# Finding a crystal with a set band gap among crystals of space group I-4

Among 14 crystals of space group I-4, the aim was a band gap of 1.41 eV to within 0.10 eV. Each candidate was calculated in turn with PBEsol in VASP.

Earlier calculations had given the mean nearest-neighbour distance for every candidate, as listed below.

\begin{tabular}{lr}
\hline
candidate & mean nearest-neighbour distance (Å) \\
\hline
LiGePO4 & 1.7112 \\
Zr2HfNbO8 & 2.0306 \\
ScTlAg2S4 & 2.4734 \\
ScAl2InN4 & 1.9579 \\
Tl2CuAgTe4 & 2.6565 \\
TlCuSn2P4 & 2.3774 \\
CuAgHgSiSe4 & 2.4029 \\
LaScNb2O8 & 1.9510 \\
LiIn2AgTe4 & 2.7453 \\
LiMnPO4 & 1.6842 \\
VBi2PO8 & 1.7708 \\
MgCuAgSiS4 & 2.2449 \\
CuAgHgGeS4 & 2.3254 \\
AlGaHgTe4 & 2.6623 \\
\hline
\end{tabular}

In earlier results for crystals of space group I-4, the band gap was mostly smaller when the mean nearest-neighbour distance was larger. The candidates were chosen with this in mind.

The band gap of ScAl2InN4, the first candidate, was 2.54 eV. To bring the value down, we picked MgCuAgSiS4, with a larger mean nearest-neighbour distance of 2.2449 Å, and obtained 1.46 eV. This was the crystal the search had been looking for, found after two runs.